The aim here is to find the biaxial strain in the (0001) plane at which the density of LaYO3 (P-3m1) reaches 6.408 g/cm³, within 0.005 g/cm³. Calculations with LDA in the unnamed plane-wave code provide the answer. Runs are available at 0, +1.2, +2.4 and +3.6 % and at no other settings.

To begin with, a run at 0 % gives 6.450 g/cm³.

So far the result is too high. Physics offers a guide here: stretching a crystal usually lowers its density. Following that hint, the next run uses +1.2 % and yields 6.406 g/cm³.

This result is close enough to the target of 6.408 g/cm³, and the search stops.

An interpolation between the runs puts the point of exactly 6.408 g/cm³ at roughly +1.15 %.